Which biaxial strain in the (001) plane gives NaLiO (P4/nmm) a maximum zone-centre phonon frequency without LO shift of 590.0 cm⁻¹? The tolerance is 0.9 cm⁻¹. Runs with PBEsol in Quantum ESPRESSO settle this. Each run must use one of the settings -2.4, -1.6, -0.8 and 0 %.

Run one is at -2.4 %. It gives 604.1 cm⁻¹. The first setting tried was the outermost one available. The value it produced was too high. Only one direction is left open. The next run uses -0.8 % and returns 590.3 cm⁻¹. The result matches the target of 590.0 cm⁻¹ within the tolerance. The search stops after two runs.